# Tuning the film height of TaTeS (single layer) by biaxial strain in its plane

At which biaxial strain in its plane does the film height of TaTeS (single layer) reach 3.331 Å, within 0.007 Å? This was determined by PBEsol calculations in Quantum ESPRESSO 7.5. Calculations are available only at 0, +1, +2 and +4 %.

A first calculation at +1 % gives a value of 3.300 Å. This is below the target. Since a single run does not show which direction to take, a second run is made at +4 %, giving 3.202 Å. A linear estimate from the last two results places the target near +0.1 %, so the next run is made at 0 %, yielding 3.333 Å. The result is within the tolerance, so no further runs are needed. The search required three runs in total.